Among 11 crystals that contain lead, which one has a net spin moment per atom of 0.32 μB, within 0.07 μB? We calculate the net spin moment per atom one candidate at a time with PBEsol in VASP. Each candidate's mean nearest-neighbour distance is already known from earlier calculations, and the table below lists them:

```json
[
  {"candidate": "MnAgPtPb (P-43m)", "mean nearest-neighbour distance (Å)": 2.7843},
  {"candidate": "MnCo2Pb (Heusler)", "mean nearest-neighbour distance (Å)": 2.6009},
  {"candidate": "Fe2Pb (P6_3/mmc)", "mean nearest-neighbour distance (Å)": 2.5968},
  {"candidate": "LiTbPb (half-Heusler)", "mean nearest-neighbour distance (Å)": 2.8665},
  {"candidate": "InRePb2O6 (Fm-3m)", "mean nearest-neighbour distance (Å)": 2.1518},
  {"candidate": "Mn4PbTe4Se (R3m)", "mean nearest-neighbour distance (Å)": 2.6696},
  {"candidate": "TaFeSi2Pb2 (C2/m)", "mean nearest-neighbour distance (Å)": 2.6591},
  {"candidate": "RuPb2BiO6 (Fm-3m)", "mean nearest-neighbour distance (Å)": 2.1666},
  {"candidate": "V2SnPbO6 (Fm-3m)", "mean nearest-neighbour distance (Å)": 2.0772},
  {"candidate": "FeNiAgPb (P4mm)", "mean nearest-neighbour distance (Å)": 2.6893},
  {"candidate": "CdFePtPb (P4mm)", "mean nearest-neighbour distance (Å)": 2.8124}
]
```

Among earlier results for crystals that contain lead, those with a larger mean nearest-neighbour distance mostly have a larger net spin moment per atom, so that is what guides the choice here. We start with CdFePtPb, and its net spin moment per atom comes out as 0.67 μB. The value lies above the target. A crystal with a smaller mean nearest-neighbour distance should help, so Mn4PbTe4Se (2.6696 Å) is next, giving 1.94 μB. For Mn4PbTe4Se the rule of thumb fails, and the result drifts away from the target. So the mean nearest-neighbour distance isn't everything, and we carry on. We're above the target, so we pick V2SnPbO6, whose mean nearest-neighbour distance of 2.0772 Å is smaller. That gives 0.06 μB. A straight line through the last two results puts the target at a mean nearest-neighbour distance of about 2.1591 Å. Among the candidates left, InRePb2O6 comes nearest with 2.1518 Å, and it gives 0.20 μB. Drawing a straight line through the last two points, the target should sit near a mean nearest-neighbour distance of 2.2157 Å. The closest remaining candidate is RuPb2BiO6, at 2.1666 Å, which gives 0.29 μB. So the search stops here, since this crystal is the one we were after, found after five runs.